## Finding the pressure at which InBPN (P3m1) reaches a wanted lattice parameter a

Here I determine the pressure at which InBPN (P3m1) reaches a lattice parameter a of 3.28 Å, within 0.01 Å, by calculation with PBEsol in VASP. I can only carry out calculations at 0, 4, 8 and 12 GPa and at no other setting.

I start at 0 GPa, which gives 3.34 Å. So far the value is too high. From physics, pressure usually shortens the lattice parameters. I therefore continue with 4 GPa, and the result is 3.30 Å. Still not far enough. I move on to 8 GPa and obtain 3.27 Å. With this I have met the target of 3.28 Å after three runs. If I interpolate between the runs, the value 3.28 Å falls at about 6.67 GPa.